The aim is to find the biaxial strain in its plane at which the mean nearest-neighbour distance of La2GeBr2 (single layer) reaches 3.095 Å, within 0.001 Å. This is determined by calculations with r2SCAN in VASP. The runs are restricted to the settings 0, +0.8, +1.6 and +2.4 %.

Starting at +2.4 % gave 3.115 Å. Because stretching a crystal usually moves its atoms apart, a result that is too high indicates on which side the next setting lies. +0.8 % was therefore run, giving 3.096 Å. This is within the tolerance of the target, and the search was ended after two runs.